To find the share of Hf replaced by Al at which HfRu (CsCl type) had a lattice parameter c of 5.54 Å, within 0.02 Å, a series of PBEsol calculations was run in VASP. Runs were possible at 0, 33.3, 66.7 and 100 % and at no intermediate or further settings.

A first run was made at 66.7 % and gave 5.27 Å. Too low a value had been obtained, and with only one run the direction was unclear. At 33.3 %, the second run gave 5.36 Å. Continuing in the same direction as the last step, a run at 0 % gave 5.55 Å. This met the target within the tolerance, which concluded the search. By interpolation between the runs, the value of exactly 5.54 Å would have been obtained at about 1.8 %.